**Candidate selection for a required effective electron mass among crystals of four elements**

The task is to find which of 9 crystals of four elements has an effective electron mass of 0.489 mₑ, to within 0.020 mₑ. The effective electron mass is calculated for one candidate at a time with PBEsol in FLEUR MaX-R8.1. Values of band gap from earlier calculations are available for all candidates and are given here.

```
candidate  structure  band gap (eV)
CsHfTlF6        P3m1            5.8
BaHf2PbO6       Pmm2            3.5
BeCdSeS         Pmm2            1.5
Sc2AlInN4       P2/m            1.4
LuCuBrN         P3m1            1.6
Sc2InB2N5       R-3m            0.4
Cs2YAgCl6      Fm-3m            3.7
BaSrZr2O6      Fm-3m            3.2
Al3SbAsP        P3m1            0.4
```

For crystals of four elements, previous results indicate that the effective electron mass is mostly larger where the band gap is larger. The choice of the next candidate follows this trend.

The first calculation, for Sc2InB2N5, yields 0.361 mₑ. Next comes Sc2AlInN4, chosen for its larger band gap of 1.4 eV because the last result was too low, and it yields 0.493 mₑ. This crystal fits the target, and the search stops here.